**The mean nearest-neighbour distance of GaIn3TeSe3 (P3m1) as a function of pressure**

The aim is to find, by calculation with PBE+D3(BJ) in VASP, the pressure for which the mean nearest-neighbour distance of GaIn3TeSe3 (P3m1) equals 2.6383 Å within 0.0010 Å. Calculations are available at 0, 0.5, 1 and 2 GPa and at no other settings.

A first calculation is made at 0 GPa and returns 2.6497 Å.
With the current result too high, the next step follows from the fact that pressure usually brings the atoms closer together. That step is 1 GPa, and its value is 2.6358 Å.
At 0.5 GPa, between 0 GPa and 1 GPa, whose results enclose the target, the calculation gives 2.6425 Å.
For the target of 2.6383 Å, the search ends without a match. The adjacent settings 0.5 GPa and 1 GPa fall on either side of it, neither within the tolerance. Closest is 1 GPa, at 2.6358 Å, and a straight line between the two results meets the target near 0.81 GPa.